At which share of Pd replaced by Pt does the formation energy of PdSe2 (Pa-3) come to -0.2562 eV/atom, within 0.0050 eV/atom? I used r2SCAN calculations in the unnamed code to find out. My runs can be set up at 0, 25, 50, 75 and 100 % and nowhere else.

I started at 100 %, which gives -0.2085 eV/atom.
At the extreme setting used first, the result was too high. I therefore turned to the remaining side and ran 75 %, which gives -0.2208 eV/atom.
A straight line through the two latest runs points to about 3 %. The nearest available setting is 0 %, where I obtained -0.2864 eV/atom.
The linear estimate from the last two runs is about 35 %. I used 25 %, the nearest setting available, and it gives -0.2663 eV/atom.
Since the target falls between the results at 25 % and 75 %, the next run was at 50 %, between the two. The result is -0.2394 eV/atom.
The target of -0.2562 eV/atom lies between the results for 25 % and 50 %, two neighbouring settings, but neither result is within the tolerance. The closer of the two is 25 %, with -0.2663 eV/atom. A straight line between the two results reaches -0.2562 eV/atom at about 34 %.